### The biaxial strain in its plane at which InSe (single layer) attains a prescribed electron affinity

The target is an electron affinity of 4.62 eV for InSe (single layer), with a tolerance of 0.03 eV. The biaxial strain in its plane is varied between runs, each calculated with rSCAN in GPAW. Structural relaxation preceded the calculations and was carried out with PBE. At settings other than 0, +1.2, +2.4 and +4.8 %, no runs could be done.

A first run is made at 0 %. It gives 4.47 eV.
The first run was made at one end of the available range of settings, and its value was too low. Only settings on one side therefore remain, and the next run, at +1.2 %, gives 4.62 eV.
This lies within the tolerance, and the search ends after two runs.